**Selecting from crystals of three elements by target minimum direct gap**

Target: a minimum direct gap of 3.787 eV, within 0.100 eV, among 10 crystals of three elements. Each candidate is calculated in turn using PBEsol in the unnamed plane-wave code.

Earlier calculations give the following formation energy for each candidate.

| candidate | formation energy (eV/atom) |
|---|---|
| Sc4GaN5 (Immm) | -1.65 |
| AlBO3 (R-3c) | -2.79 |
| AlBiO3 (R-3) | -2.12 |
| SiGe3O8 (C2) | -1.95 |
| Si7PbC8 (Pm) | 0.04 |
| ZrTiO4 (P4/mmm) | -3.13 |
| Pb7Te2S5 (C2/m) | -0.48 |
| B4Sb3As (Amm2) | 0.31 |
| ZrSnO4 (Cmmm) | -2.59 |
| Na2Be2O3 (P2_1/c) | -2.16 |

Earlier results suggest that, within crystals of three elements, the minimum direct gap is mostly smaller where the formation energy is higher. This informs the next choice.

Starting with B4Sb3As, the calculated minimum direct gap is 0.670 eV. The result falls short, so a lower formation energy is tried: Sc4GaN5, at -1.65 eV/atom, gives 0.747 eV. Below target. Next is AlBO3, whose formation energy is lower, at -2.79 eV/atom. It returns 5.920 eV. The straight line through the two latest results meets the target at a formation energy near -2.32 eV/atom. The next candidate, Na2Be2O3 (-2.16 eV/atom), returns 4.331 eV. By a linear estimate, the target corresponds to a formation energy of about -1.94 eV/atom. Of the remaining candidates, SiGe3O8 is closest at -1.95 eV/atom. Its result is 3.740 eV. Close enough to 3.787 eV, so this crystal is the one looked for.